We look for the strain along [100] under uniaxial stress at which the minimum direct gap of GaInO3 (Cmc2_1) reaches 4.23 eV, within 0.01 eV, using RS-DDH in the unnamed plane-wave code. Before these calculations, the crystal structures were relaxed with r2SCAN+D3(BJ). Any run has to use one of -1.5, -0.75, 0, +0.75 and +1.5 %.

Starting at −0.75 %, the calculation yields 4.19 eV. Too low so far. To find the right direction, a second run at +0.75 % is made, giving 4.10 eV. Drawing a straight line through the last two points puts the target near −1.42 %. We run the closest available setting, −1.5 %, and get 4.23 eV. Since this falls within the tolerance, no further run is needed.

The runs described above are listed below in the order they were made.

| strain (%) | minimum direct gap (eV) |
|---|---|
| −0.75 | 4.19 |
| 0.75 | 4.10 |
| −1.5 | 4.23 |